# Finding the biaxial strain in the (001) plane that gives MnN (I4/mmm) the wanted density

Using UPET with PET-OMat-S, I searched for the biaxial strain in the (001) plane at which the density of MnN (I4/mmm) comes to 6.702 g/cm³, within 0.020 g/cm³. The runs are limited to the following settings: -1, 0, +1 and +2 %.

At 0 % the result is 6.827 g/cm³. Stretching a crystal usually lowers its density. Given that the value is too high, +2 % is the sensible next setting, and it gives 6.556 g/cm³. The last two runs, joined by a straight line, hit the target at roughly +0.9 %. +1 % is the nearest setting I can use, and it gives 6.692 g/cm³. Close enough to the target of 6.702 g/cm³. Done after three runs.